## Which of the crystals that contain gallium has the band gap we are after?

Here the goal is a band gap of 4.663 eV, to within 0.200 eV, and the candidates are 15 crystals that contain gallium. Using mBJ in VASP 6.6.1, we calculate them one at a time. For the geometry, an earlier relaxation with PBE was used. Here is the known mean atomic mass for each candidate:

| candidate | structure | mean atomic mass (u) |
|---|---|---|
| GaInP2 | R3m | 61.62 |
| Sc2GaIn2N5 | R3m | 45.93 |
| Sc2GaInO6 | Cm | 37.04 |
| Al3GaO6 | R3 | 24.67 |
| GaInO3 | Pna2_1 | 46.51 |
| Lu2GaInO6 | P-6m2 | 63.05 |
| Cs2GaBSe6 | P2_1 | 82.02 |
| Al3Ga3In2N8 | Pm | 39.49 |
| Ga4SbAsP2 | Cm | 67.19 |
| NbGaPb2O6 | P4/mmm | 67.30 |
| AlGaIn2Sb4 | P1 | 101.67 |
| Ga3In2N5 | R3m | 50.88 |
| ScAl4GaN6 | Cm | 25.55 |
| AlGa2InSb2As2 | Cm | 84.33 |
| Sc2GaN3 | Immm | 33.61 |

Among crystals that contain gallium, a higher mean atomic mass has mostly gone together with a smaller band gap in earlier results. That helps decide which candidate to try.

Sc2GaN3 goes first, and its band gap comes out at 1.887 eV.

The result is below the target, so we turn to a crystal with a lower mean atomic mass, namely Al3GaO6 (24.67 u), which gives 6.381 eV.

A straight line through the last two results puts the target at a mean atomic mass of about 28.09 u. Of the crystals left, ScAl4GaN6 comes closest, at 25.55 u, and it gives 4.512 eV.

With this result, the search is over: this is the crystal we wanted, found after three runs.